For ZnHgSe2 (P3m1), the biaxial strain in the (0001) plane was sought at which the density equals 6.920 g/cm³ to within 0.006 g/cm³, using VASP 6.6.1 with PBEsol. Of all conceivable settings, runs are possible only at -0.5, 0, +0.5 and +1 %.

An initial calculation at 0 % resulted in 6.875 g/cm³. As the result is too low and stretching a crystal usually lowers its density, the search was moved accordingly. With -0.5 %, 6.917 g/cm³ was obtained. This lies within the tolerance, and the search was completed.